We look for the share of N replaced by C that gives ZrHfN2 (C2/m) a lattice parameter c of 5.6319 Å, to within 0.0020 Å. Each run is an r2SCAN calculation in VASP. For this search, the available settings are 0, 6.25, 12.5 and 25 %. Values in between cannot be calculated.

First try: 6.25 %. This gives 5.6117 Å. Below target. To learn which way to move, a second run is made at 0 %. It gives 5.5995 Å. By a straight line through the last two points, the target lies at about 16.6 %. The run at 12.5 %, the nearest setting, gives 5.6143 Å. Draw a straight line through the last two results. It hits the target at about 27.4 %. We run the nearest setting, 25 %, and get 5.6305 Å. It meets the tolerance. In total the search took four runs.